Target: a formation energy of -1.18 eV/atom, within 0.10 eV/atom. Candidates: 14 crystals that contain yttrium. Each is calculated in turn with LDA in GPAW.

Earlier calculations give the volume per atom of each candidate:

| candidate | volume per atom (Å³) |
|---|---|
| YMo6S8 (R-3) | 16.968 |
| YNbC2 (R-3m) | 12.563 |
| Y6GaPbBC (P4mm) | 22.608 |
| KYO2 (R-3m) | 15.059 |
| Na3LuY2S6 (C2/m) | 20.899 |
| Y2MnNiO6 (P-6m2) | 11.595 |
| Y3ScPt4Sb4 (P-43m) | 22.023 |
| YPd2Sn (Heusler) | 18.203 |
| YScGa10Co2 (Pmmm) | 15.638 |
| YInAg2S4 (I-4) | 23.835 |
| YIr (CsCl type) | 18.843 |
| LuYMgO4 (I4mm) | 11.179 |
| YCoO3 (R-3c) | 9.662 |
| Y5GaN6 (P-6m2) | 15.496 |

Among crystals that contain yttrium, a larger volume per atom has mostly gone with a higher formation energy in earlier results. The choice follows this trend.

The first candidate is Y6GaPbBC, with a formation energy of -0.49 eV/atom. Too high. Next comes YPd2Sn, with a smaller volume per atom of 18.203 Å³. Result: -0.91 eV/atom. The last two results, joined by a straight line, reach the target at a volume per atom of about 15.371 Å³. Of those left, Y5GaN6 (15.496 Å³) is closest. It gives -1.62 eV/atom. A straight line through the last two results puts the target at a volume per atom of about 17.174 Å³. YMo6S8 comes nearest among those left, at 16.968 Å³, and gives -1.14 eV/atom. This crystal meets the target of -1.18 eV/atom, and the search ends after four runs.